Among 15 crystals of space group Cm, we look for one with a minimum optical phonon frequency within 2.0 cm⁻¹ of 40.7 cm⁻¹. Calculations with Stillinger-Weber in LAMMPS 22 Jul 2025 are run for one candidate at a time.

We begin from earlier calculations, which give the following bulk modulus for the candidates.

| candidate | bulk modulus (GPa) |
|---|---|
| Hg5SeS4 | 65 |
| Cd2HgSeS2 | 60 |
| Zn6TeS5 | 89 |
| Zn6Te5S | 67 |
| ZnCdHg4S6 | 67 |
| Zn3Cd5Te8 | 47 |
| Cd5SeS4 | 59 |
| Zn5Cd5Te8S2 | 52 |
| ZnCd2Hg3Te6 | 44 |
| Cd4TeSe2S | 52 |
| ZnCdHgS3 | 68 |
| Zn5Cd3Se3S5 | 72 |
| Cd7HgSe8 | 53 |
| Hg6TeSe2S3 | 57 |
| Cd3Hg2Te3S2 | 50 |

For crystals of space group Cm, earlier results show that bulk modulus and minimum optical phonon frequency mostly rise together: a higher bulk modulus usually means a higher minimum optical phonon frequency. The choice follows from this.

First, Zn5Cd5Te8S2 is calculated. The result is 32.9 cm⁻¹. To bring the value up, we pick a crystal whose bulk modulus is higher: Hg6TeSe2S3, at 57 GPa. The result is 41.5 cm⁻¹. This is the crystal we were looking for, so the search ends here.